Which of 12 crystals that contain nickel has a density of 5.4 g/cm³, within 0.2 g/cm³? We calculate the density for one candidate at a time, with LDA in VASP.

For each candidate, the table shows its known mean atomic mass.

| candidate | mean atomic mass (u) |
|---|---|
| NiCu2 (Immm) | 62 |
| Ni5Pd2 (C2/m) | 72 |
| Al4Ni3Cu (Cmmm) | 43 |
| In3Ni2Pd (Cmmm) | 95 |
| Mg4CdNiO6 (P2/m) | 30 |
| Ni3Ge (Cu3Au type) | 62 |
| Co2NiPtGe4 (Pm) | 83 |
| Ni3Si (Cu3Au type) | 51 |
| MnFe2CoNi8 (Pmmm) | 58 |
| CsLuNiO3 (Imm2) | 69 |
| CaHfNi2C2 (P-4m2) | 60 |
| Ni2RuSi3 (P-4m2) | 50 |

A rule of thumb guides the next pick. In earlier results for crystals that contain nickel, those with a higher mean atomic mass mostly have a higher density.

1. The search begins with Ni5Pd2. The calculation gives 10.6 g/cm³.
2. To bring the value down, we need a lower mean atomic mass. Mg4CdNiO6 has 30 u and gives 5.3 g/cm³.

This crystal is the one that was sought, and the search stops.